Task: find the biaxial strain in the (100) plane at which the volume per atom of Ga2Se3 (Cc) reaches 24.605 Å³, within 0.030 Å³. Each trial is a PET-MAD-S 1.6 calculation in UPET. Runs can only be set up at the following settings: -1.5, -1, -0.5 and 0 %.

Starting at 0 %, the result is 25.208 Å³. So far the result is too high, and it is known that stretching a crystal usually gives it more volume. The search therefore continues with -1 % and obtains 24.799 Å³. The last two runs, joined by a straight line, point to about -1.47 %. At -1.5 %, the nearest setting available, the result is 24.592 Å³. Since this is within the tolerance, no further runs are needed. In total the search took three runs.